## Dependence of the maximum zone-centre phonon frequency without LO shift of SiC (P6_3/mmc) on the pressure

At what pressure does the maximum zone-centre phonon frequency without LO shift of SiC (P6_3/mmc) come to 1026 cm⁻¹, within 2 cm⁻¹? To find out, calculations were run with rev-vdW-DF2 in Quantum ESPRESSO. Calculations are available only at the settings 0, 2, 4 and 8 GPa.

Starting at 2 GPa, the calculation produces 1015 cm⁻¹.

The first result falls short of the target. To learn which way the value changes, a second run is made at 0 GPa, and it yields 1002 cm⁻¹.

From the last two runs, a linear estimate puts the target at roughly 3.7 GPa. At 4 GPa, the nearest setting available, the result is 1027 cm⁻¹.

This is close enough to the target of 1026 cm⁻¹, and the search stops.

The following table summarizes every run in the order in which it was performed.

| pressure (GPa) | max. phonon at Γ, no LO shift (cm⁻¹) |
|---|---|
| 2 | 1015 |
| 0 | 1002 |
| 4 | 1027 |